### Pressure and the volume per atom of ZrSnPb2O6 (Amm2)

The task is to find the pressure that brings the volume per atom of ZrSnPb2O6 (Amm2) to 13.597 Å³. A deviation of up to 0.040 Å³ is accepted. We use r2SCAN in GPAW 26.7.0. We can compute results at 0, 3, 6 and 9 GPa, and at no other setting.

The search begins at 9 GPa, with a result of 13.382 Å³. The value so far is too low. It is known that pressure lowers the volume per atom. The next run therefore used 6 GPa and gave 13.616 Å³. The result lies within the tolerance. No further runs are needed.